The pressure at which Hf2TiNb2C5 (I4mm) reaches a chosen volume per atom

The volume per atom of Hf2TiNb2C5 (I4mm) depends on the pressure, and the task is to find the setting at which it equals 11.38 Å³ within 0.02 Å³. All calculations use PET-OMat-S in UPET. Only the settings 0, 2, 4, 6 and 8 GPa are available for the runs.

The search begins at 0 GPa, where the result is 11.64 Å³. Pressure lowers the volume per atom, as is known from physics. With the current value too high, this fixes the side on which the next setting lies, and 4 GPa was therefore run. Its result was 11.46 Å³. A linear estimate from the last two points puts the target at roughly 5.8 GPa. The next run is therefore made at 6 GPa, the nearest available setting, and gives 11.37 Å³. This result lies close enough to the target, so no further runs are needed.

All runs described in this section appear in the following table, listed in the sequence in which they were made.

\begin{tabular}{lr}
\hline
pressure (GPa) & volume per atom (Å³) \\
\hline
0 & 11.64 \\
4 & 11.46 \\
6 & 11.37 \\
\hline
\end{tabular}